The search concerns AlInP2 (P-4m2): which strain along [100] under uniaxial stress gives a mean nearest-neighbour distance of 2.4391 Å, within 0.0008 Å? It is carried out with GFN1-xTB in tblite. Only the settings -3.6, -2.4, -1.2 and 0 % can be used for runs.

At −1.2 %, the first result is 2.4332 Å. The value so far is too low. Since stretching a crystal usually moves its atoms apart, 0 % was run next. It gave 2.4389 Å. This is within the tolerance of the target, and the search ends.